Among 11 crystals that contain oxygen, one with a minimum direct gap within 0.20 eV of 2.34 eV is sought. Calculations with r2SCAN in Quantum ESPRESSO are run for one candidate at a time. For the crystal structures, a prior relaxation with PBE+D3(BJ) was used.

Below, each candidate is shown with its mean atomic mass, which is available in advance.

```
candidate    structure  mean atomic mass (u)
HgO               Imm2                 108.3
H2O             C222_1                   6.0
ZnO        zinc blende                  40.7
PtO2         CdI2 type                  75.7
ZnO           P4_2/mnm                  40.7
MgZrO3            P4mm                  32.7
HgO               Pnma                 108.3
LiHO            P4/nmm                   8.0
LiHO               R3m                   8.0
ZnO           P6_3/mmc                  40.7
CrO3              Ama2                  25.0
```

The choice of candidates follows a pattern seen in earlier results for crystals that contain oxygen: a higher mean atomic mass mostly comes with a smaller minimum direct gap.

First in line is ZnO (P4_2/mnm), with a minimum direct gap of 1.24 eV.

Since the value is below the target, a candidate with a lower mean atomic mass is chosen: CrO3, at 25.0 u. Its result is 2.33 eV.

Here the search is complete. This is the crystal that matches 2.34 eV.